Goal: find which of 12 crystals that contain caesium has a formation energy of -2.1189 eV/atom, within 0.0500 eV/atom. We calculate the formation energy one candidate at a time with r2SCAN+D3(BJ) in VASP 6.6.1. Each candidate's mean nearest-neighbour distance is known from previous calculations and listed below.

```
candidate,mean nearest-neighbour distance (Å)
Cs2AgAuO2 (C2/m),2.349
Cs2CaH2Cl2 (P4/mmm),2.755
CsPbBr3 (cubic perovskite),3.192
CsAuO (Cmcm),2.343
CsAg2PS4 (I-42m),2.350
CsPbBr2Cl (P4/mmm),3.127
CsCl (rock salt),3.476
Cs2RbI3 (P-3m1),3.882
CsRb2I3 (P-3m1),3.819
CsBr (P6_3/mmc),3.561
CsAgO (Cmcm),2.354
CsBr (CsCl type),3.712
```

Earlier results for crystals that contain caesium show that those with a larger mean nearest-neighbour distance mostly have a lower formation energy, which helps pick the next candidate.

Run 1 is CsBr (CsCl type), and the formation energy comes out as -2.1996 eV/atom. Too low, so we chose CsBr (P6_3/mmc), with a smaller mean nearest-neighbour distance of 3.561 Å. It gives -2.0982 eV/atom. So this crystal is the one the search was after. Done after two runs.